Goal for ScAlN2 (P4/mmm): find the thickness of a film with (110) faces at which its ionisation energy reaches 3.664 eV, within 0.004 eV. We calculate this with PBE in CP2K. Before these calculations, all structures had been relaxed with PBEsol. The available settings are limited to 4.3, 6.4, 8.6 and 10.7 Å, and the answer must be sought among these.

Run 1 at 10.7 Å gives 3.678 eV.

Since the first run already used an extreme setting and its value was too high, the search can only move one way. 8.6 Å is next and gives 3.667 eV.

Close enough to 3.664 eV, so we're done.